The question here is at which strain along [0001] under uniaxial stress the volume per atom of TaNbCN (P-6) reaches 11.832 Å³, within 0.010 Å³. Calculations with PET-OMat-S in UPET 0.3.1 are used to answer it. Calculations are available only at the following settings: -2, -1, 0, +1 and +2 %.

The search opens with a run at +1 %, which gives 12.040 Å³. With the result too high, we can rely on a simple physical fact: stretching a crystal usually gives it more volume. The setting that this suggests next is 0 %, and it gives 11.975 Å³. A straight line through the last two runs reaches the target at about -2.2 %. The nearest available setting is -2 %, which gives 11.838 Å³. The result lies within the tolerance of the target value, so no further runs are needed.

To summarise the procedure, the runs are set out below in the order in which they were carried out.

```
strain (%)  volume per atom (Å³)
1                         12.040
0                         11.975
-2                        11.838
```